Calculations with PBEsol in Quantum ESPRESSO 7.5 were used to find the share of F replaced by Br at which the lattice parameter a of RbF (rock salt) came to 6.088 Å, to within 0.060 Å. Runs were available for 0, 25, 50, 75 and 100 %, and only for these.

Starting at 50 %, the calculation returned 6.432 Å. Too high so far. The direction could not be told from one run, so a run at 75 % was added, which gave 6.663 Å. Going the other way, the next run at 25 % gave 6.109 Å. The search ended here, since the result was within the tolerance.